### A search among crystals that contain scandium for a prescribed band gap

Calculations with LDA in VASP 6.6.1 are used to identify which of 12 crystals that contain scandium has a band gap of 2.474 eV, within 0.100 eV. The candidates are treated one at a time. For each candidate, the formation energy has been obtained in earlier calculations. These values are as follows.

| candidate | structure | formation energy (eV/atom) |
|---|---|---|
| ScNi2Sb | Heusler | −0.616 |
| Sc2Cd3SiO8 | Cm | −2.404 |
| Sc2AlGaIn2N6 | C2 | −1.023 |
| La3ScO6 | Cm | −3.765 |
| ScFeAsO | P4/nmm | −1.943 |
| ScInO3 | P6_3/mmc | −2.869 |
| ScZnGe | P-62m | −0.592 |
| ScAlN2 | P4/mmm | −1.792 |
| Sc2CdS4 | Aem2 | −1.377 |
| ScGaO3 | R32 | −3.047 |
| YScAl2N4 | P2/m | −1.737 |
| ScGa2InO6 | P-3m1 | −2.601 |

Among crystals that contain scandium, a higher formation energy has mostly gone with a smaller band gap in earlier results, and the search makes use of this.

The search begins with ScZnGe, which gives 0.000 eV. Since the value is too low, a candidate with a lower formation energy follows, namely Sc2Cd3SiO8 with −2.404 eV/atom. The calculation gives 1.156 eV. As the value falls short of the target, the next candidate is chosen with a lower formation energy. This is ScGaO3 (−3.047 eV/atom), which yields 4.024 eV. A straight line through the last two results puts the target at a formation energy of about −2.699 eV/atom. Of the remaining candidates, ScGa2InO6 comes nearest (−2.601 eV/atom), and it gives 2.284 eV. A straight line through the last two results puts the target at a formation energy of about −2.650 eV/atom. ScInO3 comes nearest among those left, at −2.869 eV/atom. It gives 2.462 eV. This crystal is therefore the one sought, and the search ends.